### A target density of states near the Fermi level among crystals of space group R-3m that contain yttrium

The goal is a density of states near the Fermi level of 1.58 states/eV per atom, with a tolerance of 0.04 states/eV per atom, among 10 crystals of space group R-3m that contain yttrium. We work through them one by one with PBE calculations in GPAW 26.7.0.

We can start from what earlier calculations tell us, namely the volume per atom of each candidate:

```
candidate   volume per atom (Å³)
Y4MgScIr2                  22.77
Y4MgScFe2                  23.73
YSi2                       20.95
Y2C                        22.92
Y2Al3Fe                    19.30
LiY3Ag2Pd2                 23.42
Y4MgScOs2                  22.42
Y4MgScRh2                  23.43
LuY                        30.67
LiY3Cd2Pd2                 23.94
```

Earlier results for crystals of space group R-3m that contain yttrium show that those with a larger volume per atom mostly have a higher density of states near the Fermi level. That gives us a way to choose the next candidate.

We start with Y4MgScIr2, and its density of states near the Fermi level comes out at 0.80 states/eV per atom. Too low. We go to a larger volume per atom and take LuY, whose volume per atom is 30.67 Å³. That gives 1.58 states/eV per atom. This is close enough to the target of 1.58 states/eV per atom, so the search can stop with this crystal.